Finding the pressure that gives CaSi2 (R-3m) the mean nearest-neighbour distance we want

At what pressure does the mean nearest-neighbour distance of CaSi2 (R-3m) reach 2.623 Å, to within 0.002 Å? In this example we answer that question with PBEsol calculations in VASP. Runs are possible at 0, 1, 2 and 4 GPa, and at no other settings in between or beyond these.

Our first calculation is at 4 GPa. The result is 2.581 Å. With the value currently too low, we can use the fact that pressure usually brings the atoms closer together. This points us to 2 GPa, which gives 2.601 Å.

If we draw a straight line through the last two results, it meets the target at roughly -0.2 GPa. We therefore run at 0 GPa, the closest available setting, and get 2.624 Å. This lies within the tolerance, so the search is finished after three runs.